**The density of crystals of space group C2/m and the search for a prescribed value**

A density of 1.624 g/cm³, within 0.300 g/cm³, is to be found among 14 crystals of space group C2/m. Calculations with PBE in the unnamed plane-wave code are carried out for one candidate at a time. The candidates are listed below together with their mean atomic mass, which is already known.

```
candidate  mean atomic mass (u)
Hf3SnTe8                  139.6
In                        114.8
P                          31.0
Os                        190.2
Zr4Si3                     64.2
Rb                         85.5
WF3                        60.2
Zr2NbTe4                  112.3
ZrO2                       41.1
FeCo3Ge4                   65.4
MgAuC2N2                   45.6
CaSb4                     105.4
TiSi2                      34.7
MgGe2                      56.5
```

The choice is guided by a trend seen in earlier results for crystals of space group C2/m: among them, a higher mean atomic mass mostly goes with a higher density.

For the first candidate, MgAuC2N2, the calculation gives 5.106 g/cm³.

A crystal with a lower mean atomic mass is needed because the last value is too high. The choice falls on TiSi2 (mean atomic mass 34.7 u), which gives 3.882 g/cm³.

This result is too high, so a crystal with a lower mean atomic mass is taken next: P, with a mean atomic mass of 31.0 u. It gives 1.492 g/cm³.

This crystal is therefore the one that was sought, and the search ends.